For MnRuO3 (R3c), the biaxial strain in the (0001) plane is sought at which the maximum atomic spin moment equals 2.924 μB to within 0.010 μB. The calculations use PBE in the unnamed code. The runs are restricted to the settings -2, -1, 0, +1 and +2 %. Intermediate values cannot be computed.

The initial run at 0 % gives a value of 3.006 μB. This is too high. One run does not show which direction to take, so a second run is made at -1 %. It gives 2.947 μB.

The last step did not go far enough. Continuing to -2 % gives 2.885 μB. Result: no setting found. The target (2.924 μB) lies between the values from -2 % and -1 %, two neighbouring settings, and both miss the tolerance. The closest value is 2.947 μB, from -1 %. A linear estimate between them gives about -1.4 %.